At which pressure does the lattice parameter c of AgAuPd2 (C2/m) equal 4.92 Å, within 0.01 Å? The question is answered by PET-OMat-S calculations in UPET 0.3.1. Calculations can be carried out only at the following settings: 0, 5, 10 and 15 GPa.

Starting at 0 GPa, the calculation gives 4.96 Å. At this stage the result was too high. It is known that pressure usually shortens the lattice parameters. Accordingly, the search moved to 5 GPa, where the calculated value was 4.90 Å. No setting was found. The results for 0 GPa and 5 GPa enclose the target of 4.92 Å without either lying within the tolerance. A straight line between them meets the target at about 3.3 GPa. Of the two, 5 GPa gives the nearer value, 4.90 Å.